**Biaxial strain in the (110) plane required for a target in-plane stress in Ba2TiSnO6 (P4/mmm)**

Calculations with rigid-ion Morse in LAMMPS 22 Jul 2025 were used to find the biaxial strain in the (110) plane at which the in-plane stress of Ba2TiSnO6 (P4/mmm) came to 2.36 GPa, to within 0.30 GPa. Runs were available for -1, -0.5, +0.5 and +1 %, and only for these.

The search began at -1 %, which gave -3.40 GPa. The value so far was too low. Because more stretching needs more tensile stress, the next run used +0.5 %, which gave 1.61 GPa. The direction was right but the target was not yet reached, so a run at +1 % followed, giving 3.15 GPa. The closest result was 1.61 GPa, obtained with +0.5 %. No setting fell within the tolerance: the neighbouring settings +0.5 % and +1 % gave results on either side of 2.36 GPa, and a straight line between them reached it at about +0.74 %.